**Screening of crystals that contain oxygen for minimum direct gap**

The search seeks, among 11 crystals that contain oxygen, one with a minimum direct gap of 3.0 eV to within 0.2 eV, calculating each candidate in turn with PBE+D3(BJ) in CP2K 2026.2.

The mean nearest-neighbour distance of each candidate, known from earlier calculations, is listed below.

```
candidate  structure  mean nearest-neighbour distance (Å)
ZnSn5O6         Pmm2                                2.180
In2Si2O7        C2/m                                1.729
CsLuS2O8        C2/m                                1.696
Ba2SO           R-3m                                2.942
SiGeO4          Cmmm                                1.816
MgZn2CdO4         Cm                                2.018
GeO2        P4_12_12                                1.772
AlInO3      P6_3/mmc                                1.948
CdSnO3           R-3                                2.112
BaCa3O4         C2/m                                2.402
SrAl2B2O7        R32                                1.556
```

Candidates are selected according to a trend among crystals that contain oxygen: earlier results show that a larger mean nearest-neighbour distance mostly goes with a smaller minimum direct gap.

1. The first candidate, AlInO3, gives a minimum direct gap of 2.5 eV.
2. Since the value is too low, SiGeO4 follows, with its smaller mean nearest-neighbour distance of 1.816 Å. The result is 2.6 eV.
3. To raise the result, CsLuS2O8, with a smaller mean nearest-neighbour distance of 1.696 Å, is calculated next: 5.6 eV.
4. From the last two results, a linear estimate gives a mean nearest-neighbour distance of about 1.800 Å. The closest candidate left is GeO2 (1.772 Å), which gives 3.1 eV.

The search ends here, as this crystal fulfils the requirement.